We look for the share of Nb replaced by W that brings the density of states near the Fermi level of Nb (bcc) to 1.39 states/eV per atom, to within 0.05 states/eV per atom, calculating with WC in Elk. All structures used here had first been relaxed with PBE. Only the settings 0, 25, 50 and 75 % were available for the calculations.

The search begins at 25 %, with a result of 1.04 states/eV per atom.

The result falls short of the target, and one run gives no direction, so the next run is at 50 %. It gives 0.68 states/eV per atom.

A linear estimate from the last two runs puts the target near 1 %, so we run at 0 %, the closest setting available, and get 1.37 states/eV per atom.

That is close enough to the target of 1.39 states/eV per atom, and the search stops after three runs.